Which of 12 crystals of two elements reaches a density of 2.649 g/cm³, within 0.200 g/cm³? rVV10 calculations in Quantum ESPRESSO test one candidate at a time. Each candidate's mean atomic mass is known beforehand and listed below.

| candidate | structure | mean atomic mass (u) |
|---|---|---|
| SiGe3 | P3m1 | 61.5 |
| MoTe2 | P-6m2 | 117.0 |
| ZrS2 | CdI2 type | 51.8 |
| ZnS | P6_3mc | 48.7 |
| LaIn | CsCl type | 126.9 |
| Na3Hg | Fm-3m | 67.4 |
| CaSi2 | P6/mmm | 32.1 |
| MoTe2 | P6_3/mmc | 117.0 |
| Te2C | rutile | 89.1 |
| BN | P-6m2 | 12.4 |
| HgS | P6_3mc | 116.3 |
| TaGe | zinc blende | 126.8 |

Since a higher mean atomic mass has mostly meant a higher density for crystals of two elements in earlier results, the next candidate is picked by its mean atomic mass.

1. First candidate: ZnS, with a density of 3.977 g/cm³.
2. To come down, the next choice is CaSi2, whose mean atomic mass of 32.1 u is lower. It gives 2.561 g/cm³.

This crystal fits the target, so the search stops here.